# Finding a crystal with a target density among crystals of space group R3m

To find a density of 5.42 g/cm³, within 0.10 g/cm³, among 10 crystals of space group R3m, I ran PBE calculations in VASP for one candidate after another.

Each candidate's mean atomic mass, which was available beforehand, is given below.

\begin{tabular}{lr}
\hline
candidate & mean atomic mass (u) \\
\hline
Al4In3As3P4 & 57 \\
GaIn4Sb4As & 109 \\
HgZnTe2 & 130 \\
BeGeP2 & 36 \\
Sr2IBrCl2 & 75 \\
ZnCuSe2 & 72 \\
ZrHf2Nb2N5 & 70 \\
BaSrCa2N2Cl2 & 51 \\
Cd4TeSeS2 & 90 \\
In2AsN & 80 \\
\hline
\end{tabular}

Among crystals of space group R3m, a higher mean atomic mass has generally gone together with a higher density in earlier results. The selection here is guided accordingly.

The first candidate is Al4In3As3P4, with a calculated density of 3.91 g/cm³. Since the result is below the target, I chose a crystal with a higher mean atomic mass, namely Sr2IBrCl2 (75 u), which gave 3.52 g/cm³. For Sr2IBrCl2, the outcome departed from the target instead of approaching it, indicating that the mean atomic mass is only a rough guide. Since the result is below the target, I chose a crystal with a higher mean atomic mass, namely GaIn4Sb4As (109 u), which gave 5.36 g/cm³. This is the crystal in question, and the search ends after three runs.